**Search over thickness of a film with (11-20) faces for a chosen mean nearest-neighbour distance of Si3C (R3m)**

Runs with r2SCAN in the unnamed plane-wave code are used to find the thickness of a film with (11-20) faces at which Si3C (R3m) reaches a mean nearest-neighbour distance of 1.974 Å. A deviation of up to 0.001 Å is accepted. Calculations are available only at 5.1, 6.8, 8.5 and 10.2 Å.

The first run is at 8.5 Å. It gives 1.988 Å. This is above the target. A second point is needed to see the trend. At 5.1 Å the value is 1.972 Å.

Between 5.1 Å and 8.5 Å the value passes the target. The next run is placed at 6.8 Å. It gives 1.974 Å. The target of 1.974 Å is reached within the tolerance. The search ends after three runs.

Below, each run appears as one row. The rows follow the order in which the runs were made.

```
thickness (Å)  mean nearest-neighbour distance (Å)
8.5                                          1.988
5.1                                          1.972
6.8                                          1.974
```